This section describes a search for the strain along [100] under uniaxial stress at which the calculated mean nearest-neighbour distance of SiGe2Sn (Pmm2) equals 2.4636 Å within 0.0008 Å. All runs used LDA as implemented in GPAW 26.7.0. Runs are available at -2.4, -1.6, -0.8 and 0 % and at no other settings.

The first run, at 0 %, gives 2.4689 Å.

The current value is too high. As stretching a crystal usually moves its atoms apart, the appropriate next setting is -1.6 %, and this yields 2.4612 Å.

From the last two runs, a linear estimate puts the target at approximately -1.10 %. At -0.8 %, the closest available setting, the value is 2.4652 Å.

Between the neighbouring settings -1.6 % and -0.8 % the result passes through the target of 2.4636 Å, but neither setting itself comes within the tolerance. The best available result is therefore that for -0.8 %, 2.4652 Å. On a linear interpolation, the target corresponds to about -1.12 %.